### Si7Ge (Cm): adjusting share of Si replaced by Mg to reach a chosen lattice parameter a

Goal: find the share of Si replaced by Mg at which the lattice parameter a of Si7Ge (Cm) reaches 12.90 Å, within 0.03 Å. We run r2SCAN calculations in VASP. We can run the calculations only at 0, 3.57, 7.14 and 14.29 %.

We begin with 14.29 %, which yields 13.65 Å. The value from the first run, at an end of the range, is too high. The search therefore continues on the remaining side with 3.57 %, and the result is 12.89 Å. The value is close enough to 12.90 Å, so the search closes after two runs.